## Finding the biaxial strain in the (001) plane that gives MnZn2NiTe4 (Pmm2) its wanted strain normal to the plane

Calculations with PET-OMat-S in UPET tell us at which biaxial strain in the (001) plane the strain normal to the plane of MnZn2NiTe4 (Pmm2) equals 2.78 % within 0.30 %. Only the settings -2, -1, +1 and +2 % are available for a run, and the search stays within them.

A first run at +2 % returns −2.89 %. So far the value is too low. We know that a crystal that is stretched in a plane usually gets thinner across it. This points to −1 % as the next setting, and it yields 1.44 %. Drawing a straight line through the last two results, we expect the target at about −1.9 %. The closest setting we can use is −2 %, which yields 2.85 %. With this value inside the tolerance, no further run is needed.